Biaxial strain in the (0001) plane as a control on the density of ScAlGa2O6 (R3)

We want the density of ScAlGa2O6 (R3) at 5.38 g/cm³, within 0.01 g/cm³. Calculations with PBEsol in VASP tell us which biaxial strain in the (0001) plane achieves this. The answer has to come from a fixed set of settings, because runs are possible only at -3, -2, -1 and 0 %.

At 0 %, our first run yields 5.19 g/cm³. The value so far is too low. Since stretching a crystal usually lowers its density, we move to -1 %, which gives 5.25 g/cm³. If we draw a straight line through the last two results, it hits the target near -3.2 %. At -3 %, the nearest setting, we obtain 5.38 g/cm³. This is within the tolerance, so the search stops here.